## The biaxial strain in the (001) plane at which BP (zinc blende) reaches a target lattice thermal conductivity at 300 K

To find the biaxial strain in the (001) plane for which the lattice thermal conductivity at 300 K of BP (zinc blende) is 456.14 W/(m K) (within 10.00 W/(m K)), I ran a series of PBEsol calculations in VASP. Only -2.4, -1.2, 0, +1.2 and +2.4 % can be used as settings.

Starting at 0 %, I obtain 511.46 W/(m K). The first result exceeds the target. To find out which way to go, I made a second run at +1.2 % and obtained 450.34 W/(m K). This is within the tolerance of the target, so I stopped the search here.